Which of 10 crystals that contain potassium has a maximum zone-centre phonon frequency without LO shift of 1179 cm⁻¹, within 40 cm⁻¹? The maximum zone-centre phonon frequency without LO shift was calculated for one candidate at a time with vdW-DF-cx in SIESTA. The following table lists the volume per atom of each candidate, taken from earlier calculations.

| candidate | volume per atom (Å³) |
|---|---|
| KLuIrO4 (I4mm) | 12.89 |
| KMgH3 (cubic perovskite) | 13.16 |
| KHgCl3 (cubic perovskite) | 28.17 |
| KMgCl3 (cubic perovskite) | 25.05 |
| K3Sb (P6_3/mmc) | 42.28 |
| KAl2TlH8 (Cmmm) | 11.81 |
| K5ICl4 (R-3m) | 33.67 |
| KTaS3 (R3c) | 22.48 |
| K2Se (antifluorite) | 37.66 |
| KAlNCl (R3m) | 25.93 |

Earlier results for crystals that contain potassium show that those with a larger volume per atom mostly have a lower maximum zone-centre phonon frequency without LO shift. This tendency guides the choice of the next candidate. For KMgCl3, the first candidate, the calculated maximum zone-centre phonon frequency without LO shift is 309 cm⁻¹. The next candidate is KAl2TlH8, selected for its smaller volume per atom of 11.81 Å³, since the previous value was too low. Its result is 1786 cm⁻¹. The next candidate is KTaS3, selected for its larger volume per atom of 22.48 Å³, since the previous value was too high. Its result is 490 cm⁻¹. Linear estimate from the last two points: target at a volume per atom of about 16.81 Å³. Closest remaining candidate: KMgH3, at 13.16 Å³. Result: 1177 cm⁻¹. This is the crystal that was looked for, and the search concludes after four runs.